# A crystal with a chosen volume per atom, picked from crystals of four elements

This entry searches 14 crystals of four elements for one with a volume per atom of 18.246 Å³, within 0.400 Å³. Candidates are calculated one by one with GFN1-xTB in tblite.

Candidates and their known mean atomic mass:

```json
[
  {"candidate": "AlGa2BAs4", "structure": "P3m1", "mean atomic mass (u)": 60},
  {"candidate": "Al4As2PN", "structure": "Cm", "mean atomic mass (u)": 38},
  {"candidate": "Ga2InAsP2", "structure": "Cc", "mean atomic mass (u)": 65},
  {"candidate": "Si3Ge4Sn2C", "structure": "Cm", "mean atomic mass (u)": 62},
  {"candidate": "TaWMo2Se8", "structure": "Pmm2", "mean atomic mass (u)": 99},
  {"candidate": "Ga3InAs2P2", "structure": "Fmm2", "mean atomic mass (u)": 67},
  {"candidate": "Al2Ga6As7N", "structure": "P3m1", "mean atomic mass (u)": 63},
  {"candidate": "ZnW6SiSe6", "structure": "P-6", "mean atomic mass (u)": 119},
  {"candidate": "Y2Ga9InN12", "structure": "P1", "mean atomic mass (u)": 45},
  {"candidate": "AlGaAsP", "structure": "Pc", "mean atomic mass (u)": 51},
  {"candidate": "HfTi5C3N3", "structure": "Cm", "mean atomic mass (u)": 41},
  {"candidate": "Si4Ge3SnC2", "structure": "Imm2", "mean atomic mass (u)": 47},
  {"candidate": "B4BiAsP2", "structure": "Pmm2", "mean atomic mass (u)": 49},
  {"candidate": "AlIn3As2P2", "structure": "R3m", "mean atomic mass (u)": 73}
]
```

In earlier data on crystals of four elements, candidates whose mean atomic mass is higher mostly also have a volume per atom that is larger. The next pick relies on this.

Run 1 is Y2Ga9InN12. Its volume per atom comes out as 12.745 Å³. The result is below the target. Ga3InAs2P2 has a higher mean atomic mass (67 u) and is tried next. It gives 23.586 Å³. A linear estimate from the last two results gives a mean atomic mass of about 56 u. The nearest candidate left is AlGa2BAs4 (60 u). Result: 20.609 Å³. A straight line through the last two points meets the target near a mean atomic mass of 54 u. Among those left, AlGaAsP is nearest with 51 u. Its result is 22.219 Å³. For AlGaAsP, the value moved the wrong way. The mean atomic mass is not the only factor. The search goes on. With the value above the target, the search moved to Si4Ge3SnC2, a crystal with a lower mean atomic mass (47 u), which gives 17.998 Å³. This is the crystal searched for. The search ends.